**Which of the crystals that contain mercury comes closest to a target density?**

Calculations with MACE-MPA-0 in MACE, one candidate at a time, are used to find which of 15 crystals that contain mercury has a density of 3.4 g/cm³, within 0.3 g/cm³. The following table gives the known mean atomic mass of each candidate.

```
candidate   structure  mean atomic mass (u)
Mg2HgTe2Se       P3m1                    97
CdHgTeSe          R3m                   130
MgZnHgTe3        P3m1                   112
Ag5HgSbO6       P-31c                    74
CdHg3Te2S2       Cmm2                   129
Hg3PbTe4        Pm-3m                   165
Mg3HgTe4          R3m                    98
Mg3HgSe2S2       Amm2                    62
MgHgTe2        P6_3mc                   120
ZnHg2Se3         P3m1                   117
Li4Mg3Hg        Im-3m                    38
Hg4Te2SeS        P3m1                   146
ScZrAg3Hg3         Pm                   133
Lu2HgS4        spinel                    97
LuMnHg2        P4/mmm                   158
```

Earlier calculations on crystals that contain mercury show that the density mostly increases with the mean atomic mass. This rule, which we apply only to crystals that contain mercury, guides the choice.

The first candidate is Hg4Te2SeS, and its density comes out as 7.3 g/cm³. This is too high, so we turn to a crystal with a lower mean atomic mass: Mg2HgTe2Se, with 97 u. It gives 4.8 g/cm³. From a straight line through the last two results we estimate a mean atomic mass of 70 u. The nearest candidate left is Ag5HgSbO6, with 74 u, giving 8.1 g/cm³. The value for Ag5HgSbO6 is further from the target than before. This shows that the mean atomic mass alone does not fix the result, and the search continues. Since the value is too high, we look for a lower mean atomic mass. Li4Mg3Hg, at 38 u, gives 3.2 g/cm³. Since this crystal meets the target, the search is finished after four runs.